This study searches 13 crystals that contain tin for a band gap of 2.742 eV within 0.100 eV. Each candidate is evaluated in turn with PBE as implemented in Quantum ESPRESSO.

For each candidate, the mean atomic mass is available in advance and is shown below.

```
candidate           mean atomic mass (u)
Si3SnO8 (P2/m)                      27.6
HfSnO4 (F-43m)                      60.2
Ge2Sn3Pb9 (R3m)                    169.0
ScSnSe2I (I-4m2)                    89.7
SrLu2SnO6 (R32)                     65.2
Pd5SiSn (R3m)                       97.0
NbSnPb2O6 (P4/mmm)                  72.2
InAg9SnBi (P3m1)                   117.8
CoNiCuSn (P2_1/m)                   75.0
SnPbTeS (Cm)                       121.4
SrZrTiSnO6 (F-43m)                  44.1
Cd2SnF6 (I4/mmm)                    50.8
Si3Sn2Pb3 (P3m1)                   117.9
```

Among crystals that contain tin, previous calculations show that a higher mean atomic mass generally accompanies a smaller band gap. The selection is informed by this correlation.

The initial calculation, for ScSnSe2I, returns a band gap of 0.701 eV.

With the value too low, a lower mean atomic mass is sought, and SrZrTiSnO6 (44.1 u) is selected. It returns 2.341 eV.

A linear estimate based on the two latest results gives a mean atomic mass of about 33.0 u. The closest remaining crystal, Si3SnO8 (27.6 u), yields 2.730 eV.

This crystal therefore meets the criterion of 2.742 eV, and the search concludes after three runs.